For MoSnS4 (P-6m2), the biaxial strain in the (0001) plane is varied until the density comes to 4.94 g/cm³ within 0.01 g/cm³. Runs use VASP with PBE+D3(BJ). Calculations can be run at -0.75, 0, +0.75 and +1.5 % and at no other settings.

Starting at 0 %, the result is 4.88 g/cm³. The value is too low, and stretching a crystal usually lowers its density. The next setting is therefore -0.75 %, with a result of 4.94 g/cm³. The tolerance is met, which completes the search after two runs.